Selection among crystals of space group P3m1 by elastic constant C44

To find a crystal with an elastic constant C44 of 38 GPa (tolerance 1 GPa) among 8 crystals of space group P3m1, we calculated candidates individually with revPBE in SIESTA. Below, the candidates are listed together with their mean nearest-neighbour distance, taken from earlier calculations.

```
candidate  mean nearest-neighbour distance (Å)
MgCd3Te4                                  2.89
ZnSiN2                                    1.80
Pb2SeS                                    3.00
Al3As2P                                   2.45
Al3P2N                                    2.16
GaInSb2                                   2.78
MgCd3Se4                                  2.69
YAlN2                                     2.00
```

For crystals of space group P3m1, earlier results indicate that the elastic constant C44 is mostly lower where the mean nearest-neighbour distance is larger. This served as a guide in the search.

With Pb2SeS as the first candidate, the elastic constant C44 is 22 GPa.

The result falls short of the target. Moving to a smaller mean nearest-neighbour distance, we calculated GaInSb2 (2.78 Å) and obtained 18 GPa.

For GaInSb2, the value departs from the target despite the rule of thumb, showing that the mean nearest-neighbour distance is not all that matters. We proceeded with the search. Being too low, the value calls for a smaller mean nearest-neighbour distance. For Al3As2P, with 2.45 Å, the result is 38 GPa.

Since its value matches the target of 38 GPa within the tolerance, this crystal is the one that was looked for.